**Finding a target maximum zone-centre phonon frequency without LO shift among crystals of space group R-3m**

To find a crystal with a maximum zone-centre phonon frequency without LO shift of 223 cm⁻¹, within 30 cm⁻¹, candidates from a set of 10 crystals of space group R-3m are calculated one by one. The calculations use SevenNet-l3i5+D3(BJ) in SevenNet 0.13.0.

The table below lists the mean nearest-neighbour distance of each candidate, taken from earlier calculations.

| candidate | mean nearest-neighbour distance (Å) |
|---|---|
| Mg4ZnO5 | 2.1041 |
| Nb2Mo2O11 | 1.8307 |
| Sc3Zn2AlO8 | 1.9948 |
| Li3AgH4 | 2.0305 |
| LiBiO2 | 2.3510 |
| ScAuO2 | 2.0804 |
| LiAsO2 | 2.1762 |
| Li3AgCl4 | 2.5598 |
| Bi2Te3 | 3.1061 |
| Sc4InN5 | 2.2511 |

Among crystals of space group R-3m, earlier results suggest that the maximum zone-centre phonon frequency without LO shift mostly falls as the mean nearest-neighbour distance rises. The search uses this to choose the next candidate.

The search begins with ScAuO2, which gives 611 cm⁻¹. Too high, so the next choice is LiBiO2, whose mean nearest-neighbour distance is larger (2.3510 Å). The result is 457 cm⁻¹. That is above the target. The next candidate therefore has a larger mean nearest-neighbour distance: Li3AgCl4, at 2.5598 Å, which gives 404 cm⁻¹. The last result is too high, so a crystal with a larger mean nearest-neighbour distance is next: Bi2Te3, whose mean nearest-neighbour distance is 3.1061 Å. It gives 139 cm⁻¹. The search ends here without a match. Judging by the results so far and by the rule that guided the search, the wanted crystal should have a mean nearest-neighbour distance between 2.5598 Å and 3.1061 Å, but none of the untried candidates lies in that range. The closest result was that of Bi2Te3, at 139 cm⁻¹.